Using VASP with PBEsol, I searched for the strain along [001] under uniaxial stress at which the volume per atom of Li2TiZnH8 (P-1) comes to 8.28 Å³, within 0.02 Å³. Calculations were possible at -3, -1.5, 0, +1.5 and +3 %, and at no other settings.

The first calculation, at 0 %, gives 8.18 Å³.

Stretching a crystal usually gives it more volume. Given that the value is too low, +3 % is the sensible next setting, and it gives 8.38 Å³.

Drawing a straight line through the last two results puts the target near +1.5 %. I ran the nearest setting, +1.5 %, and got 8.28 Å³.

That meets the target of 8.28 Å³ within the tolerance. The search is finished.